Band gap of crystals of space group C222_1 and selection of a candidate

For 14 crystals of space group C222_1, the task is to find one whose band gap equals 3.43 eV within 0.10 eV, by calculating the band gap of single candidates in Quantum ESPRESSO with PBEsol.

Values of formation energy from earlier calculations are given for all candidates in the following table.

```
candidate  formation energy (eV/atom)
Al2BP3                        -0.3953
Zn5TeSeS3                     -0.6733
CsCuCl3                       -1.2170
Y3TaO7                        -3.5130
BaSrSi4                       -0.4190
Na2CdSiO4                     -2.0549
AlGaIn3P5                     -0.3028
Li2HgGeO4                     -1.5763
AlGa2AsN2                     -0.4346
CsCuI3                        -0.8710
SiCO4                         -1.8937
Zn3Te2Se                      -0.4686
CsCuBr3                       -1.0783
Na2ZnGeO4                     -1.7461
```

For crystals of space group C222_1, earlier results indicate that the band gap is mostly smaller where the formation energy is higher. The candidates are chosen on this basis. A first calculation for AlGa2AsN2 gave a band gap of 0.89 eV. To bring the value up, the next pick had a lower formation energy. It was Li2HgGeO4, whose formation energy was -1.5763 eV/atom, and the result was 1.51 eV. Being below the target, the result points to a lower formation energy. For Na2CdSiO4 (formation energy -2.0549 eV/atom), the calculation gave 2.44 eV. As the last result is too low, Y3TaO7, with a lower formation energy (-3.5130 eV/atom), was calculated next and gave 3.54 eV. After four runs, the search was concluded. According to the guiding rule and the values computed so far, a suitable crystal would be expected to have a formation energy in the range from -3.5130 eV/atom to -2.0549 eV/atom. None of the remaining candidates lies in this range. Of the crystals examined, Y3TaO7 came closest, with 3.54 eV.